For MgAgSb (half-Heusler), the pressure is sought at which the elastic constant C12 equals 61.84 GPa within 1.00 GPa. All runs use PET-OMAD-S in UPET. Calculations are available only at the following settings: 0, 1.5, 3 and 6 GPa.

A first calculation at 0 GPa returns 58.21 GPa. Too low a value at the very first setting, which lies at one end of the range, leaves settings on one side only. Of these, 3 GPa is tried next and gives 70.91 GPa. A straight line through the last two runs reaches the target at about 0.9 GPa. The nearest available setting is 1.5 GPa, which gives 64.84 GPa. The target of 61.84 GPa lies between the results for the neighbouring settings 0 GPa and 1.5 GPa, but neither result is within the tolerance. The closest is 1.5 GPa, with 64.84 GPa. A straight line between the two results reaches the target at about 0.8 GPa.